Finding the pressure that gives ZrB2 (P6/mmm) a target basal-plane Drude plasma energy

This section searches for the pressure at which ZrB2 (P6/mmm) has a basal-plane Drude plasma energy of 4.57 eV, within 0.01 eV. The runs use PBEsol in the unnamed plane-wave code. The data set covers 0, 2.5, 5 and 10 GPa and no intermediate settings.

Starting at 5 GPa gives a value of 4.61 eV. One run cannot show the direction, and this one came out too high. The next run, at 0 GPa, gives 4.53 eV. The last two runs, joined by a straight line, point to about 2.5 GPa. The nearest setting available is 2.5 GPa, and it gives 4.57 eV. Since this lies within the tolerance of the target, no further runs are needed.